# Selecting one of the crystals that contain tantalum by effective hole mass

I looked among 13 crystals that contain tantalum for an effective hole mass of 0.64 mₑ, within 0.10 mₑ. The effective hole mass was calculated for one candidate after another, with r2SCAN in VASP.

Earlier calculations give the minimum direct gap of all candidates, as listed below.

```
candidate,minimum direct gap (eV)
Y2TaNbO8 (Immm),2.86
TaInSn2O6 (Fm-3m),2.30
TaNbN2 (Pc),0.92
Ta2PbBi2O9 (I4/mmm),3.18
LaTaO4 (P2/c),4.66
ScTaO4 (Cmmm),3.07
TaGaC2 (P6_3mc),1.41
LaTaO4 (P-4m2),3.05
TaZn2N3 (C2/m),1.37
TaN (I4_1md),1.04
YTaO4 (P2_1/c),3.22
TaBi2AsO8 (P2/c),4.08
Ta2Pb3O8 (C2),3.62
```

For crystals that contain tantalum, earlier results indicate that a larger minimum direct gap mostly goes with a larger effective hole mass, and I chose the candidates with this in mind.

The first candidate is LaTaO4 (P-4m2), and its effective hole mass comes out as 6.83 mₑ. That is too high, so I turned next to a crystal with a smaller minimum direct gap: TaNbN2, whose minimum direct gap is 0.92 eV. It gives 0.19 mₑ. The linear estimate from the last two results is a minimum direct gap of about 1.06 eV. Among the remaining crystals, TaN with 1.04 eV is nearest, and its result is 0.19 mₑ. The result lies below the target, so the next candidate was TaZn2N3, with a larger minimum direct gap of 1.37 eV. Its result is 0.53 mₑ. A straight line through the last two results puts the target at a minimum direct gap of about 1.48 eV. Of the remaining candidates, TaGaC2 comes closest (1.41 eV), and it gives 2.76 mₑ. After five runs, the search ends without a match. From the results so far and the rule that guided the search, I expected the wanted crystal to have a minimum direct gap between 1.37 eV and 1.41 eV, but none of the untried candidates falls in that range. The closest result was that of TaZn2N3, at 0.53 mₑ.